# Finding the biaxial strain in the (10-10) plane that gives AlAgO2 (R-3m) a chosen electronic permittivity

The question: at which biaxial strain in the (10-10) plane does the electronic permittivity of AlAgO2 (R-3m) reach 6.02, within 0.01? Calculations with PBEsol in the unnamed code answer it. Runs are available only at 0, +0.8, +1.6 and +2.4 %.

First run: at +0.8 %, the result is 6.04. The value lies above the target. One point does not fix the direction. So we try +1.6 % next, which gives 6.07.

The last two runs define a straight line. That line hits the target at roughly +0.27 %. The run at 0 %, the nearest setting, gives 6.02. The result is close enough to 6.02. The search is complete after three runs.